# Dependence of the density of ZnSe (zinc blende) on share of Zn replaced by Mg

Calculations with WC in Quantum ESPRESSO 7.5 are used to locate the share of Zn replaced by Mg at which the density of ZnSe (zinc blende) equals 4.261 g/cm³ to within 0.100 g/cm³. Runs are available only at 0, 25, 50, 75 and 100 %.

The first run, at 75 %, gives 3.741 g/cm³. This is too low, and one run does not show which way to go, so a second run is made at 25 %. It gives 4.785 g/cm³. A linear estimate from the last two runs puts the target near 50 %. The closest setting available is 50 %, and it yields 4.247 g/cm³. This meets the target of 4.261 g/cm³ within the allowed deviation. No further runs are needed.